Among 9 crystals that contain iodine, the task is to identify a crystal whose formation energy equals -0.56 eV/atom within 0.03 eV/atom. Each candidate in turn is calculated with PET-OMat-S in UPET. Earlier calculations provide the mean nearest-neighbour distance of each candidate, and the table below summarises them.

| candidate | structure | mean nearest-neighbour distance (Å) |
|---|---|---|
| Cs2SnI3Cl3 | Fmm2 | 2.97 |
| CsPbI3 | P4/mbm | 3.38 |
| CsGeI2Br | Fmmm | 3.14 |
| CsRbI8 | Pc | 3.11 |
| SrCaAsI | Pmm2 | 2.96 |
| NaAg3I4 | P-43m | 2.90 |
| Ta2Se8I | I422 | 2.55 |
| Cs2SnI4Cl2 | I4/mmm | 3.04 |
| Hf2Sn2PI | P4mm | 2.87 |

Among crystals that contain iodine, earlier results show that those with a larger mean nearest-neighbour distance mostly have a lower formation energy. This trend guided the choice of candidates.

Starting with CsRbI8, the calculated formation energy is -0.82 eV/atom. As this is below the target, the next candidate is SrCaAsI, whose mean nearest-neighbour distance of 2.96 Å is smaller. Its calculation yields -1.17 eV/atom. For SrCaAsI, the value moved away from the target rather than towards it. The mean nearest-neighbour distance therefore does not determine the outcome on its own, and the search goes on. With the result too low, Ta2Se8I is chosen next for its smaller mean nearest-neighbour distance of 2.55 Å. It gives -0.55 eV/atom. The result agrees with the target of -0.56 eV/atom within the tolerance, and the search among the crystals ends here.